The question is which of 14 crystals of space group R-3m reaches a maximum zone-centre phonon frequency without LO shift of 534 cm⁻¹, to within 20 cm⁻¹. Each candidate is calculated separately with PET-MAD-S 1.6, using UPET 0.3.1.

From earlier calculations, the bulk modulus of every candidate is already known:

<table>
<tr><th>candidate</th><th>bulk modulus (GPa)</th></tr>
<tr><td>Sc2GeTe</td><td>62.36</td></tr>
<tr><td>GaBiN2</td><td>180.99</td></tr>
<tr><td>Zn2Au3</td><td>104.58</td></tr>
<tr><td>Al4CuPt</td><td>107.42</td></tr>
<tr><td>HfGe5N8</td><td>226.87</td></tr>
<tr><td>Hf2Ti3C5</td><td>226.13</td></tr>
<tr><td>Ba2AuClO2</td><td>43.54</td></tr>
<tr><td>RbClF2</td><td>25.07</td></tr>
<tr><td>K4CdSb2</td><td>12.72</td></tr>
<tr><td>BaCdF4</td><td>76.43</td></tr>
<tr><td>Mo2SiC</td><td>206.99</td></tr>
<tr><td>Zr2Nb3N5</td><td>232.45</td></tr>
<tr><td>TaNb6N7</td><td>248.99</td></tr>
<tr><td>CuAuSn</td><td>92.05</td></tr>
</table>

Earlier results for crystals of space group R-3m show that those with a higher bulk modulus mostly have a higher maximum zone-centre phonon frequency without LO shift. This rule guides the choice of the next candidate.

The first candidate is BaCdF4. Its maximum zone-centre phonon frequency without LO shift comes out as 342 cm⁻¹. The value is short of the target, so a crystal with a higher bulk modulus comes next. For Al4CuPt, with 107.42 GPa, the result is 287 cm⁻¹. The result for Al4CuPt moved away from the target, against the rule of thumb. So the bulk modulus does not decide everything. The search continues. To raise the result, we choose a higher bulk modulus. The candidate Hf2Ti3C5 (226.13 GPa) gives 713 cm⁻¹. From the last two results, a straight line points to a bulk modulus near 176.25 GPa. GaBiN2 is nearest among those left, with 180.99 GPa, and gives 535 cm⁻¹. This result is within the tolerance, so this is the crystal being sought.